We looked for a crystal among 12 crystals of space group P-3m1 that contain bismuth whose elastic constant C13 is 59.20 GPa, with a tolerance of 4.00 GPa. Each candidate was calculated in turn with MACE-MPA-0 in MACE 0.3.16.

We start from the mean nearest-neighbour distances of the candidates, which were calculated before:

```
candidate   mean nearest-neighbour distance (Å)
LuIn2BiO6                                  2.17
SrCd2Bi2                                   3.09
Ga2InBiO6                                  2.03
BaSrMg4Bi4                                 3.08
LaSc2BiO6                                  2.14
LaGa2BiO6                                  2.03
NiPdBi2                                    2.75
Bi2SbTe2S                                  3.06
AlAu2BiO4                                  2.09
InAu2BiO4                                  2.12
GaAg2BiO4                                  2.13
BaMg2Bi2                                   3.08
```

Previous results for crystals of space group P-3m1 that contain bismuth suggest that the mean nearest-neighbour distance and the elastic constant C13 tend to move in opposite directions: a larger mean nearest-neighbour distance mostly means a lower elastic constant C13. We let this guide our choice.

We started with GaAg2BiO4, which gives 68.65 GPa. The value is above the target, so we picked LuIn2BiO6, which has a larger mean nearest-neighbour distance (2.17 Å). Its result is 104.00 GPa. This goes against the rule of thumb: LuIn2BiO6 takes us further from the target. Clearly the mean nearest-neighbour distance does not decide everything, so we continued. With the result above the target, we turned to NiPdBi2, whose mean nearest-neighbour distance of 2.75 Å is larger. It yielded 58.11 GPa. Since this is within the tolerance of the target, we can stop here.